Finding the strain along [0001] under uniaxial stress that gives CaCuP (P6_3/mmc) a target uniaxial stress

The aim here is to find the strain along [0001] under uniaxial stress at which CaCuP (P6_3/mmc) has a uniaxial stress of -2.91 GPa, within 0.30 GPa, using r2SCAN calculations in the unnamed plane-wave code. The workflow supports runs at the following settings only: -3, -1.5, +1.5 and +3 %.

At +1.5 %, the initial run yields 1.42 GPa. At this point the result is too high. It is known that more stretching needs more tensile stress, so the search moves to -3 %, obtaining -2.97 GPa. With this value inside the tolerance, the workflow finishes.